Our aim is to find the biaxial strain in the (001) plane at which In4BP5 (Cm) has a strain normal to the plane of 1.5 %, within 0.2 %. To this end we carry out a series of r2SCAN calculations in VASP 6.6.1. In answering this, we are restricted to the settings at which a run can be made, namely -2, -1, +1 and +2 %.

Our first run is made at −1 % and returns 0.8 %.

We know that a crystal that is stretched in a plane usually gets thinner across it. With the current value too low, this points us toward −2 %, and the run there gives 1.5 %.

That falls within the tolerance, so no further runs are needed, and the search is complete after two runs.